Using FLEUR and PBEsol, the band gap is calculated for candidates from a set of 10 crystals that contain nitrogen, one at a time, until a value within 0.20 eV of 4.21 eV is found. The crystal structures were relaxed beforehand with LDA.

The mean atomic mass of each candidate is already known and is listed below.

```
candidate  structure  mean atomic mass (u)
Mn6ZnInN2     P4/mmm                    54
Mn6ZnAgN2     P4/mmm                    53
AlN         wurtzite                    20
V6PN2          P-31m                    41
Al5GaN6         P31m                    24
NaMn6ZnN2     P4/mmm                    45
In3BN4          P3m1                    51
WMo3N2          C2/m                    83
Al3BN4          P3m1                    18
ScInN2          P3m1                    47
```

Selection rule, valid for crystals that contain nitrogen: a higher mean atomic mass mostly indicates a smaller band gap, according to earlier results. Starting with In3BN4, the calculation yields a band gap of 0.25 eV. Since the value falls short of the target, the search moves to a lower mean atomic mass. Al3BN4, at 18 u, gives 4.47 eV. Linear estimate: target at mean atomic mass ≈ 20 u. Nearest remaining candidate: AlN, mean atomic mass 20 u. Result: 4.28 eV. This crystal is the one sought, and the search ends.